## Finding a suitable maximum zone-centre phonon frequency without LO shift among crystals of space group Pm-3m

I wanted to find out which of 9 crystals of space group Pm-3m had a maximum zone-centre phonon frequency without LO shift of 653.8 cm⁻¹, within 20.0 cm⁻¹. The candidates were calculated one at a time with PBEsol in VASP 6.6.1.

For each candidate, the bulk modulus was known from earlier calculations. The values were as follows.

```
candidate	bulk modulus (GPa)
MgNi3C	193
SnPb3Se4	55
MgNi3B	166
Ti3InN4	259
Ba3GeO4	84
K3TeF	23
Cu3SbTe4	72
SrCa3F8	84
Mg3AsH3	49
```

The choice was guided by earlier results for crystals of space group Pm-3m, in which a higher bulk modulus was mostly found together with a higher maximum zone-centre phonon frequency without LO shift. The first calculation was for SrCa3F8, and the result was 392.8 cm⁻¹. Because the result was too low, the search turned to a higher bulk modulus. MgNi3B, with a bulk modulus of 166 GPa, gave 667.0 cm⁻¹. This crystal was therefore the one sought, found after two runs.